The question here is at which pressure the maximum zone-centre phonon frequency without LO shift of HfPbSO2 (P4/mmm) reaches 571.2 cm⁻¹, within 5.0 cm⁻¹. We answer it with PET-OMat-S calculations in UPET. The settings we can run are 0, 3, 6, 9 and 12 GPa, and those are the only ones available to us.

The first run is at 0 GPa, and it gives 465.4 cm⁻¹.
Since the first run sat at one end of the range and its value was already too low, there is only one direction left to go. So we move to 6 GPa, which gives 522.8 cm⁻¹.
A straight line through the two most recent points crosses the target at about 11.1 GPa. Running at the nearest setting, 12 GPa, gives 573.4 cm⁻¹.
That is within the tolerance of the target, so the search ends here.